Target: a mean nearest-neighbour distance of 1.958 Å (tolerance 0.001 Å) for RuO2 (rutile), adjusted through the strain along [110] under uniaxial stress. Method: PET-OMat-S, UPET 0.3.1. Calculations are available only at -0.5, 0, +0.5 and +1 %.

Starting at 0 %, the calculation gives 1.955 Å. The value obtained so far is too low, and stretching a crystal usually moves its atoms apart. The search therefore moved to +1 %, where the result is 1.962 Å.

The last two results, connected by a straight line, meet the target at about +0.43 %. At +0.5 %, the closest available setting, the result is 1.958 Å. With this result inside the tolerance, the search is complete. It required three runs.